The question is which of 12 crystals that contain oxygen has an elastic constant C13 of 41.05 GPa, within 4.00 GPa. The elastic constant C13 is calculated for one candidate at a time with PET-OMat-S in UPET. For each candidate, the volume per atom is already known from earlier calculations:

| candidate | structure | volume per atom (Å³) |
|---|---|---|
| CoPO4 | P3_121 | 14.2 |
| Ta2PtO6 | P4_2/mnm | 12.5 |
| La2MnAlO6 | P4/mmm | 11.6 |
| AlCuO2 | R-3m | 10.2 |
| La4CdS6O | P6_3mc | 22.8 |
| MgCuO2 | P3m1 | 11.3 |
| Zn2CdHgO4 | P3m1 | 14.9 |
| TaVO4 | P-42_1m | 11.5 |
| Ba2ScNbO6 | P4/mmm | 14.5 |
| MgHgO2 | P3m1 | 15.0 |
| AlInCdO4 | R3m | 12.7 |
| Sr2MnFeO6 | P4/mmm | 11.8 |

The choice draws on earlier results for crystals that contain oxygen: those with a larger volume per atom mostly show a lower elastic constant C13.

First in line is Zn2CdHgO4, whose elastic constant C13 is 78.24 GPa. This is too high, so a crystal with a larger volume per atom is next: MgHgO2, with 15.0 Å³. It gives 59.30 GPa. Too high. Next comes La4CdS6O, whose volume per atom is larger, at 22.8 Å³, and its result is 40.51 GPa. Here the search stops, since this crystal meets the target within the tolerance.